### Mean nearest-neighbour distance of Si2GeSn (Pmm2) as a function of biaxial strain in the (001) plane

We look for the biaxial strain in the (001) plane at which Si2GeSn (Pmm2) has a mean nearest-neighbour distance of 2.4571 Å. A deviation of up to 0.0020 Å is accepted. Each run is an LDA calculation with GPAW. Runs can be done at 0, +1, +2 and +3 % and nowhere else. Any answer has to come from one of these settings.

We start at 0 %. The result is 2.4310 Å. The search stands at a value that is too low. It is known that stretching a crystal usually moves its atoms apart. Following that, the next setting is +2 %. It gives 2.4513 Å.

From a linear estimate, the target lies at about +2.6 %. We pick +3 %, the nearest available setting, and get 2.4613 Å. +2 % and +3 % are neighbours among the available settings. Their results bracket the target of 2.4571 Å. Neither result is close enough. The better of the two is +3 %, which gives 2.4613 Å. On a straight line between them, the target would sit at about +2.6 %.